### Search among antimony-doped crystals for a target maximum gap near the Fermi level

To find which of 13 antimony-doped crystals reaches a maximum gap near the Fermi level of 2.1 eV within 0.1 eV, we ran r2SCAN calculations in the unnamed code, one candidate at a time. The table below lists the distance to the site's neighbours of each candidate, taken from earlier calculations.

\begin{tabular}{lrrr}
\hline
candidate & crystal structure & defect & mean distance to neighbours (Å) \\
\hline
In2S3 & R-3c & Sb-doped, cell of 40 atoms & 2.84 \\
Ti3Pb2O8 & C2/m & Sb-doped, cell of 26 atoms & 1.99 \\
MnBi2Se4 & C2/m & Sb-doped, cell of 28 atoms & 3.14 \\
MgRhF6 & R-3 & Sb-doped, cell of 32 atoms & 1.89 \\
BiFeO3 & R3c & Sb-doped, cell of 40 atoms & 2.00 \\
Zn4CdTe4Se & Imm2 & Sb-doped, cell of 50 atoms & 2.98 \\
Ga2CuAgTe2Se2 & C2 & Sb-doped, cell of 40 atoms & 2.60 \\
Ge2SnO6 & C2/c & Sb-doped, cell of 36 atoms & 2.11 \\
Zr2HfTiO8 & C222 & Sb-doped, cell of 36 atoms & 2.06 \\
Bi2O3 & P31c & Sb-doped, cell of 40 atoms & 1.99 \\
Al2CuAsSe2 & I-4m2 & Sb-doped, cell of 30 atoms & 2.57 \\
Hf2SiGeO8 & I-4 & Sb-doped, cell of 60 atoms & 1.97 \\
In2Ge2O7 & Fd-3m & Sb-doped, cell of 44 atoms & 1.97 \\
\hline
\end{tabular}

Among antimony-doped crystals, a larger distance to the site's neighbours had mostly gone with a smaller maximum gap near the Fermi level in earlier results, and we chose candidates accordingly.

1. The first candidate was Sb-doped Ti3Pb2O8, and its maximum gap near the Fermi level came out as 1.9 eV.
2. The value was below the target. We moved to a smaller distance to the site's neighbours and took Sb-doped MgRhF6 (1.89 Å), which gave 2.1 eV.

It was within the tolerance, so this crystal was the one sought and the search stopped.